The task is to pick from 11 crystals of three elements the one whose mean nearest-neighbour distance is 2.72 Å, to within 0.04 Å. Each candidate in turn is calculated with SevenNet-l3i5, using SevenNet.

The table gives the known mean atomic mass of each candidate.

| candidate | structure | mean atomic mass (u) |
|---|---|---|
| Pb3SeS2 | I4/mmm | 127.45 |
| Ag2SiO3 | Cmcm | 48.64 |
| Cs3As5O9 | P31m | 53.96 |
| Fe2RuPb | Heusler | 104.99 |
| NiPd2Si6 | Immm | 48.89 |
| Pt7Si2Ge2 | P3m1 | 142.45 |
| ZrWC | P3m1 | 95.69 |
| TiCoSi4 | Amm2 | 36.52 |
| BaAgP | P6_3/mmc | 92.06 |
| Ga3InN4 | P3m1 | 47.50 |
| SrCa2F6 | P-3m1 | 31.31 |

Earlier results for crystals of three elements link the two properties: a higher mean atomic mass usually means a larger mean nearest-neighbour distance. We use this to choose. First comes TiCoSi4, with a result of 2.41 Å. The value is too low. Next comes Cs3As5O9, whose mean atomic mass is higher, at 53.96 u. It gives 2.00 Å. With Cs3As5O9, the value moved away from the target. So the mean atomic mass does not settle the result by itself. We keep searching. Since the value is too low, the next candidate has a higher mean atomic mass. That is Pb3SeS2, with 127.45 u. Its result is 2.99 Å. A straight line through the last two results puts the target at a mean atomic mass of about 107.41 u. The closest remaining candidate is Fe2RuPb, at 104.99 u. It gives 2.71 Å. So this crystal is the one. The search took four runs.